**Searching among crystals that contain arsenic for a target minimum optical phonon frequency**

We screen 13 crystals that contain arsenic for a minimum optical phonon frequency of 81 cm⁻¹, allowing 2 cm⁻¹, with sequential revPBE calculations in SIESTA 5.4.2. The following table collects the volume per atom of each candidate as obtained in earlier calculations.

| candidate | structure | volume per atom (Å³) |
|---|---|---|
| Al3SbAs2 | Imm2 | 26.322 |
| MnAs2O6 | P-31m | 11.207 |
| LiCrAsBr | P3m1 | 20.498 |
| Al3Sb2As | Imm2 | 28.413 |
| Al3As2P | P3m1 | 23.100 |
| CsHg4As3 | P4/mmm | 28.232 |
| HgAs2O6 | P-31m | 12.405 |
| ZnSnAs2 | I-42d | 27.786 |
| LiCrAsI | P3m1 | 22.979 |
| MgSnAs2 | P3m1 | 29.993 |
| GaInSbAs | R3m | 31.405 |
| CsCd4As3 | P4/mmm | 29.122 |
| AlAs | wurtzite | 24.119 |

The choice of candidates follows a trend seen in earlier results for crystals that contain arsenic. In these, a larger volume per atom usually comes with a lower minimum optical phonon frequency. Al3Sb2As comes first, with a calculated minimum optical phonon frequency of 68 cm⁻¹. The result lies below the target, which points to Al3SbAs2 with its smaller volume per atom of 26.322 Å³. It yields 78 cm⁻¹. A linear estimate from the last two results places the target near a volume per atom of 25.695 Å³. The nearest remaining candidate, AlAs with 24.119 Å³, yields 74 cm⁻¹. The result for AlAs moves away from the target, against the rule of thumb, so the volume per atom is not all that counts. We continue the search. Since the result is too low, the next candidate has a smaller volume per atom. LiCrAsI (22.979 Å³) gives 80 cm⁻¹. With this result inside the tolerance, the search identifies this crystal and concludes after four runs.